## The mean nearest-neighbour distance of TaMo (Cmmm) as a function of shear strain between [100] and [010]: work so far

For TaMo (Cmmm), the task is to tune the shear strain between [100] and [010] until the mean nearest-neighbour distance is 2.765 Å, within 0.002 Å. Each setting is calculated with EAM in LAMMPS 22 Jul 2025. The calculations can be done at 0, +1.2, +2.4 and +3.6 % and at no other settings.

The first run, at 0 %, gives 2.779 Å.

The first run already used the setting at the end of the range, and its value came out too high. Only settings on one side remain, so the next run used +1.2 %, which gave 2.764 Å.

This lies close enough to the target value of 2.765 Å, so no further runs are needed.